### SiC (P6_3mc): density as controlled by biaxial strain in the (0001) plane

The question addressed here is what biaxial strain in the (0001) plane gives SiC (P6_3mc) a density of 3.108 g/cm³, to within 0.010 g/cm³. Each step is a calculation with PBE, carried out in CP2K 2026.2. The available settings are limited to 0, +1.2, +2.4 and +3.6 %.

The first run, at 0 %, gives 3.181 g/cm³. It is known that stretching a crystal usually lowers its density. As the value at this point was too high, +2.4 % was chosen next and returned 3.045 g/cm³. The last two runs, joined by a straight line, point to about +1.3 %. Taking the nearest available setting, +1.2 %, gives 3.112 g/cm³. The result at +1.2 %, 3.112 g/cm³, is within tolerance. In total, three runs were needed.